### Biaxial strain in the (001) plane needed to reach a target band gap for YSc2In3N6 (Cm)

For YSc2In3N6 (Cm), runs with PBE in VASP search for the biaxial strain in the (001) plane that brings the band gap to 1.507 eV, within 0.010 eV. Runs are possible only at -2.4, -1.2, 0, +1.2 and +2.4 %.

First run: 0 %, giving 1.417 eV. Since the value is too low and a single run cannot tell the direction, +2.4 % is tried next, giving 1.200 eV.

By a linear estimate, the target lies at about −1.0 %. Running at the nearest setting, −1.2 %, yields 1.485 eV. Since the last step fell short, the next run goes further, to −2.4 %, and gives 1.510 eV. This falls within the tolerance, so the search for 1.507 eV ends with four runs.